The task is to find a crystal with a mean nearest-neighbour distance of 3.0339 Å among 10 crystals of space group I4_1/amd. A result within 0.0400 Å counts. We run PBEsol in the unnamed plane-wave code, one candidate at a time.

We already know the mean atomic mass for every candidate. Here it is:

\begin{tabular}{lr}
\hline
candidate & mean atomic mass (u) \\
\hline
LaGe2 & 95 \\
CaSi2 & 32 \\
HfSiSe4 & 87 \\
YPO4 & 31 \\
Hg2Ge & 158 \\
AuCl & 116 \\
LiInO2 & 38 \\
HoAgTe2 & 132 \\
TiB & 29 \\
NiCu & 61 \\
\hline
\end{tabular}

For crystals of space group I4_1/amd, past results show a trend. When the mean atomic mass is higher, the mean nearest-neighbour distance is mostly larger as well. We let this guide the search. We begin with LaGe2. Its calculated mean nearest-neighbour distance is 2.7587 Å. Since the value is too low, a crystal with a higher mean atomic mass is chosen next. This is HoAgTe2, with 132 u, and it gives 3.0079 Å. This crystal is the one we were looking for.